For PtSn (NiAs type), the question is what biaxial strain in the (0001) plane gives a mean nearest-neighbour distance of 2.688 Å, within 0.002 Å. Runs at different settings were calculated in the unnamed plane-wave code with PBEsol. Only a fixed set of settings is available for the runs, namely -3.6, -2.4, -1.2 and 0 %.

The value at 0 %, the first setting tried, is 2.732 Å. The current result is too high. From physics it is known that stretching a crystal usually moves its atoms apart. Following this, the next run used −2.4 % and gave 2.704 Å. Following a straight line through the last two points, the target should be reached at about −3.8 %. At −3.6 %, the closest setting available, the result is 2.689 Å. This meets the target: at −3.6 %, the value is 2.689 Å, after three runs in total.